Search among 14 crystals that contain cobalt for a net spin moment per atom of 0.243 μB, tolerance 0.040 μB. Method: r2SCAN+rVV10 in the unnamed plane-wave code, one candidate per run. Geometry relaxation was done with a different method, PBEsol, before these calculations.

Earlier runs already give the density of states near the Fermi level for all candidates. See the table.

```json
[
  {"candidate": "BaCo2As2", "structure": "I4/mmm", "DOS within 0.2 eV of the Fermi level (states/eV per atom)": 0.8},
  {"candidate": "Co3Au3Sn2", "structure": "R-3m", "DOS within 0.2 eV of the Fermi level (states/eV per atom)": 0.5},
  {"candidate": "CoRu", "structure": "P3m1", "DOS within 0.2 eV of the Fermi level (states/eV per atom)": 0.9},
  {"candidate": "Co2Ni2Cu", "structure": "R-3m", "DOS within 0.2 eV of the Fermi level (states/eV per atom)": 0.9},
  {"candidate": "Co4Si3Ge", "structure": "Pm", "DOS within 0.2 eV of the Fermi level (states/eV per atom)": 0.3},
  {"candidate": "Co2Ni2PdPt", "structure": "P3m1", "DOS within 0.2 eV of the Fermi level (states/eV per atom)": 1.0},
  {"candidate": "CoNiRu", "structure": "P2_1/m", "DOS within 0.2 eV of the Fermi level (states/eV per atom)": 1.0},
  {"candidate": "Co2Cu", "structure": "P2/m", "DOS within 0.2 eV of the Fermi level (states/eV per atom)": 0.7},
  {"candidate": "AlCoAg2", "structure": "R-3m", "DOS within 0.2 eV of the Fermi level (states/eV per atom)": 0.5},
  {"candidate": "CoAgMo6", "structure": "Pm-3", "DOS within 0.2 eV of the Fermi level (states/eV per atom)": 0.8},
  {"candidate": "CaCo2P2", "structure": "I4/mmm", "DOS within 0.2 eV of the Fermi level (states/eV per atom)": 0.5},
  {"candidate": "MnFe4Co5", "structure": "P2/m", "DOS within 0.2 eV of the Fermi level (states/eV per atom)": 0.9},
  {"candidate": "La2Co3", "structure": "Cmce", "DOS within 0.2 eV of the Fermi level (states/eV per atom)": 0.9},
  {"candidate": "Co3Cu3Sn2", "structure": "R3m", "DOS within 0.2 eV of the Fermi level (states/eV per atom)": 0.5}
]
```

Guide for the choice: among crystals that contain cobalt, a higher density of states near the Fermi level has mostly come with a larger net spin moment per atom in earlier results.

We start with MnFe4Co5. Result: 2.197 μB. Too high, so we look for a lower density of states near the Fermi level. Co4Si3Ge has 0.3 states/eV per atom. It gives 0.230 μB. This is the crystal in question, and the search is done.